### GePb2C (R3m): setting the mean nearest-neighbour distance by share of Pb replaced by Sn

For GePb2C (R3m), we search for the share of Pb replaced by Sn that gives a mean nearest-neighbour distance of 2.3686 Å, with a tolerance of 0.0060 Å. The calculations use PET-MAD-S 1.6 in UPET. Calculations are limited to this set: 0, 25, 50, 75 and 100 %.

Our starting point is 25 %, with a result of 2.4058 Å. We are above the target and do not yet know which way to go, so we also run at 75 %. That gives 2.3252 Å.

Drawing a straight line through the last two results, the target lies near 48 %. The nearest available setting, 50 %, gives 2.3680 Å. The result lies within the tolerance, which completes the search.